### Search among crystals of three elements for a target band gap

Among 11 crystals of three elements, one with a band gap of 2.3 eV ± 0.1 eV is to be found. PBE+D3 calculations in SIESTA 5.4.2 are made for one candidate at a time. From earlier calculations, the following values of formation energy are available for the candidates:

```
candidate  structure  formation energy (eV/atom)
La2Be3P4       P-6m2                     -0.5906
Cd2TeSe           C2                     -0.4629
Al5SbAs4          Cm                     -0.4179
GaBiO3          R-3c                     -1.5091
MgGeN2           R3m                     -0.5765
RbNaO2          Pmmn                     -1.1736
KLi3Br4        Pm-3m                     -1.8934
CaSb2O6        P-31m                     -1.7757
LiAgF2        Pmn2_1                     -2.0337
Ga3InSb4        Pmm2                     -0.1502
Cd5Pb3Te8         Cm                     -0.3263
```

Among crystals of three elements, a higher formation energy has mostly been found together with a smaller band gap in earlier results. The choice of the next candidate was guided by this. For La2Be3P4, the first candidate, a band gap of 0.0 eV is calculated. Too low a value is found, so the search moves to a lower formation energy. For CaSb2O6, with -1.7757 eV/atom, 2.3 eV is obtained. The target of 2.3 eV is met within the tolerance, so this crystal is the one that was looked for.